The aim is to find which of 15 crystals that contain zinc has a transverse speed of sound of 3.027 km/s, within 0.090 km/s. The transverse speed of sound is calculated with PET-OMAD-S in UPET, one candidate at a time. The table lists the mean nearest-neighbour distance of the candidates, taken from earlier calculations.

| candidate | structure | mean nearest-neighbour distance (Å) |
|---|---|---|
| Ca3ZnO4 | Pm-3m | 2.33 |
| Zn6CdHgS8 | P3m1 | 2.35 |
| Zn3HgTeSe2S | Pm | 2.45 |
| ZnHgS2 | P6_3mc | 2.37 |
| ZnO | zinc blende | 1.97 |
| ZnAl2SnN4 | Pm | 1.92 |
| Zn3CdSe3S | R3m | 2.41 |
| Li4Zn4PN3 | P-43m | 2.18 |
| Y4MgZnSe8 | F-43m | 2.61 |
| ZnCu3S4 | P-43m | 2.24 |
| Zn2Pd3 | I4/mmm | 2.58 |
| Mg3Zn4HgS8 | R3m | 2.36 |
| MgZnO2 | P3m1 | 1.97 |
| ZnBe3Se4 | P-43m | 2.26 |
| Zn2Cd3Se2S3 | Cm | 2.43 |

Among crystals that contain zinc, a larger mean nearest-neighbour distance has mostly gone with a lower transverse speed of sound in earlier results. The search uses this as a guide.

First, Y4MgZnSe8 is calculated: 2.004 km/s. Too low, so we move to a smaller mean nearest-neighbour distance: Zn6CdHgS8, with 2.35 Å, gives 2.370 km/s. To raise the result, Li4Zn4PN3 is chosen for its smaller mean nearest-neighbour distance of 2.18 Å. It gives 3.861 km/s. A straight line through the last two results puts the target at a mean nearest-neighbour distance of about 2.28 Å. Of those left, ZnBe3Se4 comes nearest (2.26 Å) and gives 3.062 km/s. With the target of 3.027 km/s met within tolerance, this crystal ends the search. In total, four runs were made.